In this example we search for a value of the thickness of a film with (11-20) faces. At that value, the ionisation energy of Al3GaAs3P (R3m) should be 5.64 eV, give or take 0.02 eV. We use PBE in VASP for every run. Only the following settings can be chosen for a run: 4, 6, 8 and 10 Å.

Our starting point is 8 Å. There the calculation gives 5.36 eV. The target is higher than this. With only one run, the direction is unknown. So we also calculate at 10 Å, which yields 5.31 eV.

That step took us away from the target. We turn around and try 6 Å. We get 5.37 eV. We are getting closer. To reach the target, we go further, to 4 Å. This yields 5.63 eV. This is within the tolerance. So the search stops here.